### The biaxial strain in the (0001) plane at which MnGeO3 (R-3) reaches a chosen volume per atom

Using PBEsol in VASP 6.6.1, we calculate the volume per atom of MnGeO3 (R-3) at several values of the biaxial strain in the (0001) plane until it reaches 10.643 Å³, within 0.010 Å³. Here the available settings are 0, +0.8, +1.6 and +2.4 %, and results exist for no others.

At 0 %, the first run gives a value of 10.372 Å³.

As the value we have is too low, we use the fact that stretching a crystal usually gives it more volume to decide where to go next. This points to +1.6 %, for which the calculation gives 10.554 Å³.

Taking the last two runs as points on a straight line puts the target at roughly +2.38 %. Running at +2.4 %, as near to that as the settings allow, gives 10.644 Å³.

With this result inside the tolerance, the search is finished.